At which biaxial strain in the (010) plane does the volume per atom of WMoN2 (Cc) come to 10.25 Å³, within 0.01 Å³? Calculations with r2SCAN, run in VASP 6.6.1, are used to settle this. The available settings are 0, +0.5, +1 and +1.5 %, and runs at any other setting are not possible.

The search begins at 0 %, where the calculation gives 10.19 Å³. The value obtained so far is too low. Because stretching a crystal usually gives it more volume, the search moves to +0.5 %, which gives 10.25 Å³. The result is within the tolerance, so the workflow accepts it and stops the search.